# The minimum direct gap of crystals of space group I-42m: a search for a wanted value

Here we search 13 crystals of space group I-42m for a minimum direct gap of 3.37 eV, allowing 0.10 eV. The calculations use PBEsol in GPAW and treat one candidate at a time. The table below summarizes the formation energy of each candidate, taken from earlier calculations.

| candidate | formation energy (eV/atom) |
|---|---|
| Rb2GaInSe4 | -0.90 |
| Rb2AlInSe4 | -0.99 |
| GaCd2AuS4 | -0.51 |
| GaCd2AgS4 | -0.58 |
| HfTiSn2O8 | -2.47 |
| GaCd2CuS4 | -0.61 |
| CsLuSn2O6 | -1.97 |
| CdAg2SiS4 | -0.46 |
| Cd4Te3Se | -0.42 |
| SrTiAl2O6 | -2.87 |
| Zn4Te3Se | -0.46 |
| SrHf2PbO6 | -2.98 |
| Zr2HfSiO8 | -3.35 |

In earlier results for crystals of space group I-42m, crystals whose formation energy is higher mostly have a minimum direct gap that is smaller. This gives us a reasonable order in which to try the candidates.

We start the search with Cd4Te3Se and obtain 0.58 eV. Since the value is too low, the next candidate should have a lower formation energy. We take SrHf2PbO6, with -2.98 eV/atom, which gives 3.41 eV. That matches the target of 3.37 eV, so this is the crystal we wanted, and the search is complete after two runs.